**Screening crystals that contain niobium for a target density**

The question is which of 13 crystals that contain niobium reaches a density of 5.325 g/cm³, within 0.300 g/cm³. Each candidate is calculated in turn, with r2SCAN in VASP 6.6.1. The candidates, with their known mean atomic mass:

| candidate | structure | mean atomic mass (u) |
|---|---|---|
| TaNb2AlCN3 | Pmm2 | 55.97 |
| NbSiGeO6 | P2 | 32.18 |
| Ti2Nb2CN3 | P4mm | 41.95 |
| Ta4Nb2AsPC4 | Cm | 88.63 |
| Lu2TaNbO8 | P2 | 62.65 |
| ZrTiNb | P-6m2 | 77.33 |
| Ti3Nb2N5 | Immm | 39.94 |
| TaNbRuC | P-6m2 | 96.73 |
| TaNbS5 | P2_1/m | 62.02 |
| NbPd3 | I4/mmm | 103.04 |
| Ti3NbSi8 | Amm2 | 38.43 |
| NbAlC2 | P4/mmm | 35.98 |
| Hf2TaNbN4 | Pmm2 | 85.86 |

The choice uses a trend seen before in crystals that contain niobium. Crystals of this kind with a higher mean atomic mass mostly have a higher density. NbSiGeO6 is calculated first. The density is 3.122 g/cm³. This is too low. The next choice is Ti2Nb2CN3, whose mean atomic mass is higher, at 41.95 u. It gives 6.749 g/cm³. A linear estimate places the target near a mean atomic mass of 38.11 u. The next candidate is Ti3NbSi8 (38.43 u), the closest of those remaining, with a result of 4.444 g/cm³. Too low. So the next candidate has a higher mean atomic mass. This is Ti3Nb2N5, at 39.94 u. Result: 6.618 g/cm³. Search ended. Based on the results so far and the search rule, the wanted crystal should have a mean atomic mass between 38.43 u and 39.94 u. No untried candidate lies in this range. The closest result was that of Ti3NbSi8, with 4.444 g/cm³.